Task: among 11 crystals that contain tantalum, find one with a Debye temperature of 490.1 K, within 20.0 K. Method: PBE. Program: VASP. One candidate per run. Known values of mean nearest-neighbour distance from earlier calculations are given in the table for each candidate.

| candidate | mean nearest-neighbour distance (Å) |
|---|---|
| TaZnO3 (cubic perovskite) | 2.16 |
| HfTaNb2C4 (Cmmm) | 2.25 |
| TaRu3 (Cu3Au type) | 2.76 |
| TaMoC2 (P4/mmm) | 2.21 |
| TaMoSi2 (R-3m) | 2.52 |
| TaMnAlCo (F-43m) | 2.57 |
| Ta7Nb (Im-3m) | 2.87 |
| TaVB4 (Immm) | 1.96 |
| TaNiSi (half-Heusler) | 2.45 |
| TaNbB2O8 (I-4m2) | 1.58 |
| TaWMo2 (Heusler) | 2.77 |

Earlier data on crystals that contain tantalum: mean nearest-neighbour distance and Debye temperature mostly move in opposite directions. So a larger mean nearest-neighbour distance points to a lower Debye temperature. This guides the selection.

Run 1 is for TaVB4. It gives 804.9 K.

This is too high. The next choice is TaMnAlCo, whose mean nearest-neighbour distance is larger, at 2.57 Å. It gives 487.4 K.

This crystal meets the target. The search is complete.